This section looks for the biaxial strain in the (001) plane at which the volume per atom of NiSi2 (fluorite) comes to 13.571 Å³ (to within 0.020 Å³). The calculations use PBE in VASP. Only the settings -1.5, 0, +1.5 and +3 % are available for calculation.

At 0 %, the starting point, the result is 13.441 Å³. The value so far is too low. Since stretching a crystal usually gives it more volume, the next setting to try is +1.5 %, which gives 13.558 Å³. This is within the tolerance of the target, and the search is complete.